## Selecting from crystals of space group Imm2 by maximum zone-centre phonon frequency without LO shift

Target: a maximum zone-centre phonon frequency without LO shift of 519 cm⁻¹, within 20 cm⁻¹. Candidates: 11 crystals of space group Imm2. Method: PET-OMat-S in UPET 0.3.1, one candidate per run.

Earlier calculations give the bulk modulus of each candidate:

| candidate | bulk modulus (GPa) |
|---|---|
| In7As2P3N2 | 65.2 |
| VNiAg | 147.0 |
| Ga7As2P3N2 | 83.6 |
| Ta5VC3N3 | 281.5 |
| Eu2MnCrBi4 | 32.8 |
| Al7As2P3N2 | 93.6 |
| YScInN3 | 161.3 |
| ZrMoP2 | 157.2 |
| LaNdAl2Si2 | 80.3 |
| TaVN2 | 334.8 |
| Mn3FeNiPd3 | 129.7 |

Among crystals of space group Imm2, those with a higher bulk modulus mostly have a higher maximum zone-centre phonon frequency without LO shift, according to earlier results. The search uses this trend.

We start with ZrMoP2. It gives 370 cm⁻¹. Below the target, the search moves to a higher bulk modulus and takes Ta5VC3N3 (281.5 GPa). This gives 757 cm⁻¹. Since the value is too high, we try YScInN3. Its bulk modulus of 161.3 GPa is lower. The result is 519 cm⁻¹. This is the crystal sought. In total, three runs were made.